The aim was to find the biaxial strain in the (0001) plane at which the density of Ti4WC5 (R-3m) reached 6.96 g/cm³ within 0.01 g/cm³. This was determined from PBE calculations in SIESTA 5.4.2. The grid of settings comprised -0.8, 0, +0.8 and +1.6 % only.

At −0.8 %, the initial calculation yielded 7.12 g/cm³. The value obtained so far was too high. Since stretching a crystal usually lowers its density, the next run used 0 %, which gave 7.03 g/cm³. A straight line through the last two runs reached the target at about +0.62 %. The nearest available setting was +0.8 %, which gave 6.96 g/cm³. This was within the tolerance, and the search ended.